Finding the biaxial strain in the (111) plane that gives BP (zinc blende) a chosen mean nearest-neighbour distance

Calculations with PBE+D3(BJ), run in SIESTA, can tell us at which biaxial strain in the (111) plane the mean nearest-neighbour distance of BP (zinc blende) comes to 1.9001 Å, within a tolerance of 0.0030 Å. The calculations can only be carried out at a fixed set of settings, namely -4.5, -3, -1.5 and 0 %.

The search opens at 0 %, with a result of 1.9665 Å. The value so far is too high. Since stretching a crystal usually moves its atoms apart, the next setting to try is -1.5 %, on the side this points to. It gives 1.9443 Å. Following a straight line through the latest two runs leads to roughly -4.5 %. At -4.5 %, the closest setting, the value is 1.9021 Å. With this, the target of 1.9001 Å is met within the tolerance, and no further runs are needed.